## Progress on a search of crystals of four elements by density

We are looking for a crystal among 12 crystals of four elements whose density is 8.257 g/cm³, to within 0.300 g/cm³. Each candidate is calculated with PBE in CP2K 2026.2, one after the other. The mean atomic mass is already known for each candidate and is listed in the table below.

```
candidate,mean atomic mass (u)
Sr2ScTaO6 (Pmm2),49.7
Li2TaNbN4 (C2/m),43.0
AlGaAsN (I-4m2),46.4
AlGa6InSb8 (F-43m),95.9
ZrHfSiGe (Pmm2),92.6
PtIrSiGe (Pmn2_1),122.0
Ta2V2CN3 (C2/m),64.7
CaLaNi2S6 (Fm-3m),48.9
CaAuPdSi2 (I-4m2),79.9
Rb2Sn2H5Br (P4/mmm),49.3
Li2NbVO6 (R3),25.4
GaTlBiI (P6_3mc),152.5
```

Among crystals of four elements, a higher mean atomic mass has mostly gone together with a higher density in earlier results. That trend helps decide which candidate to try next. We started with CaAuPdSi2, which gives 7.202 g/cm³. This falls short of the target. A candidate with a higher mean atomic mass is needed, and ZrHfSiGe, with a mean atomic mass of 92.6 u, gives 8.218 g/cm³. The result lies close enough to 8.257 g/cm³, which makes this crystal the one we wanted. The search ended after two runs.